# Search for a target band gap among crystals of four elements

We sought the crystal among 14 crystals of four elements whose band gap is 6.65 eV, within 0.20 eV. The band gap was calculated for one candidate at a time with HSE06 in the unnamed code. The geometries come from an earlier relaxation with PBEsol. The candidates and their known mean atomic mass are listed below.

```
candidate           mean atomic mass (u)
MgZnSi2O6 (R3)                      24.2
Fe6SiGeB (P-6)                      49.6
AlGa2InO6 (R3)                      37.7
YAl3Ga2N6 (P3m1)                    32.8
La2TiFeO6 (Fm-3m)                   47.8
Rb4MoPbCl12 (R-3m)                  59.5
BaCaTi2O6 (Fm-3m)                   36.9
Cd2Si2Sb3P (C2)                     84.7
SrLaFe2O6 (R32)                     43.4
CdCu2SiTe4 (I-42m)                  97.2
BaZnPdSb2 (P4/nmm)                 110.5
Cs2TiBr3Cl3 (R3m)                   73.3
Ca2Ti2MnO8 (C2/m)                   27.6
Cs2TaNbO6 (P4/mmm)                  63.6
```

Earlier results for crystals of four elements show that those with a higher mean atomic mass mostly have a smaller band gap. This trend guides the choice of candidates. SrLaFe2O6 was calculated first and gave a band gap of 0.00 eV. To raise the result, the next candidate needed a lower mean atomic mass. Ca2Ti2MnO8, with 27.6 u, gave 4.09 eV. Since the value was below the target, we chose a crystal with a lower mean atomic mass. The choice was MgZnSi2O6, at 24.2 u, which gave 6.66 eV. After three runs, MgZnSi2O6 gave 6.66 eV, which meets the target of 6.65 eV.